This search covers 9 films with (001) faces and looks for an ionisation energy of 4.8 eV within 0.1 eV, using PBEsol as implemented in VASP for one candidate after another.

The table below lists the mean nearest-neighbour distance of each candidate, taken from earlier calculations.

```
candidate       crystal structure                    film  mean nearest-neighbour distance (Å)
BaLa2ZrO6(001)             P2_1/c                   6.0 Å                                 2.13
NaTaO3(001)                  Pnma                  10.9 Å                                 1.99
CaMgO4(001)                P2_1/c                  10.3 Å                                 1.73
KBrO4(001)                 I4_1/a                   6.5 Å                                 1.83
Al4GeO8(001)                 C2/m                   7.6 Å                                 1.79
TlHgSe(001)                     –  7 Å, Tl at the surface                                 2.91
PdSbSe(001)                 P2_13                   6.3 Å                                 2.56
SiO2(001)                P4_12_12                  10.6 Å                                 1.60
Ti2SO3(001)                     –   9 Å, S at the surface                                 1.90
```

Among films with (001) faces, a larger mean nearest-neighbour distance mostly goes with a lower ionisation energy, according to earlier results. This tells us where to look first.

We begin with NaTaO3(001) and obtain 6.4 eV. To bring the value down we choose a larger mean nearest-neighbour distance: BaLa2ZrO6(001) has 2.13 Å and gives 4.8 eV. That is close enough to 4.8 eV, and this crystal is the one we were after.